# Candidates for a target volume per atom among crystals that contain antimony

The search covers 15 crystals that contain antimony. Target: a volume per atom of 15.2 Å³, tolerance 0.7 Å³. Each candidate is calculated separately with CHGNet 0.3.0 in the chgnet package. The candidates and their known mean atomic mass values are as follows.

| candidate | structure | mean atomic mass (u) |
|---|---|---|
| LaSc2SbO6 | R32 | 44.66 |
| CsSb2Se6 | Fd-3m | 94.47 |
| GaInSbAs | P3m1 | 95.31 |
| GdCuSb2 | P4/nmm | 116.08 |
| Ti3Sb | Pm-3n | 66.34 |
| Fe2SbO5 | I4_1/amd | 39.18 |
| In2SbP | R3m | 95.59 |
| AlGa2SbAs2 | Imm2 | 73.01 |
| In4SbAs3 | P-43m | 100.73 |
| SrSb2O6 | P-31m | 47.46 |
| Ga3SbAs2 | P3m1 | 80.13 |
| Ba2BiSbO6 | P4/mmm | 70.14 |
| Al2In3Sb3As2 | Imm2 | 91.35 |
| Zn2CdSb2 | P-3m1 | 97.34 |
| GaAlSb2 | Pm | 85.06 |

The choice of candidate follows a trend seen in earlier results for crystals that contain antimony. There, a higher mean atomic mass mostly comes with a larger volume per atom. The search starts with In2SbP, which gives 30.7 Å³. Since the value exceeds the target, SrSb2O6 is chosen next for its lower mean atomic mass of 47.46 u. Result: 14.9 Å³. This crystal meets the target of 15.2 Å³ within tolerance. The search ends after two runs.